Which of the 8 crystals of two elements reaches an elastic constant C44 of 89.8 GPa, within 6.0 GPa? We answer this by calculating candidates one at a time with PBEsol in the unnamed code.

Previous calculations supply the mean nearest-neighbour distance of each candidate. They are summarised in the following table.

\begin{tabular}{lrr}
\hline
candidate & structure & mean nearest-neighbour distance (Å) \\
\hline
W2N & P-31m & 2.0629 \\
GaCu7 & Fm-3m & 2.5462 \\
IrMo & R-3m & 2.7308 \\
TaNb6 & I4/mmm & 2.8322 \\
InP & rock salt & 2.7288 \\
SnSb & rock salt & 3.0437 \\
ScS & NiAs type & 2.5945 \\
CaLi2 & P6\_3/mmc & 3.2287 \\
\hline
\end{tabular}

We let earlier results guide the search. For crystals of two elements, those with a larger mean nearest-neighbour distance have mostly shown a lower elastic constant C44. The first candidate is SnSb, and its elastic constant C44 comes out as 16.0 GPa. That is too low, so the next candidate should have a smaller mean nearest-neighbour distance. We chose InP, whose mean nearest-neighbour distance is 2.7288 Å, and it gives 28.3 GPa. Since the value is too low, we picked GaCu7, which has a smaller mean nearest-neighbour distance of 2.5462 Å. The result is 94.3 GPa. With this value inside the tolerance, the search is complete and this crystal is the answer.